For CdSiAs2 (I-42d), the bulk modulus should reach 54.2 GPa, give or take 0.9 GPa. The setting varied is the share of As replaced by Sb, and each run uses r2SCAN in VASP. Runs are available only at the following settings: 0, 25, 50, 75 and 100 %.

The search starts at 100 %, which gives 51.3 GPa. A first run at the edge of the range gave too low a value. There is nothing further out to try, so the search moves inward to 50 %, which yields 58.2 GPa.

A linear estimate based on the last two runs suggests 79 %. Since 75 % is the nearest setting available, that is where the next run goes. It gives 54.8 GPa. The result lies within the tolerance, and the search is finished.